Tuning the thickness of a film with (100) faces to reach a chosen net spin moment per atom in AlCo2Pt (I4/mmm)

Here is the question. At which thickness of a film with (100) faces does the net spin moment per atom of AlCo2Pt (I4/mmm) reach 0.69 μB, within 0.01 μB? We answer it with PBEsol calculations in VASP. The catch is that runs exist for 3.6, 5.5, 7.3 and 9.1 Å and for nothing in between.

We start at 3.6 Å. The result is 0.80 μB. With the extreme setting yielding an excessive value in the first run, the remaining candidates all lie on a single side. The subsequent calculation at 7.3 Å returns 0.72 μB.

Still short of the target, though moving the right way. At 9.1 Å we get 0.69 μB. This is close enough to 0.69 μB. We are done, after three runs.